Calculations with r2SCAN in the unnamed code were used to determine the strain along [110] under uniaxial stress for which VAl3 (I4/mmm) reaches a mean nearest-neighbour distance of 2.6057 Å, within 0.0030 Å. The available runs are restricted to -2.4, -1.6, -0.8 and 0 %, and intermediate settings were not computed.

A first calculation at 0 % yields 2.6475 Å. Given that stretching a crystal usually moves its atoms apart, a value that is too high points toward -1.6 %, and the run there gave 2.6051 Å. The result falls within the tolerance, so no further runs are needed. In total the search took two runs. Between the runs, an interpolation places the exact value of 2.6057 Å at roughly -1.577 %.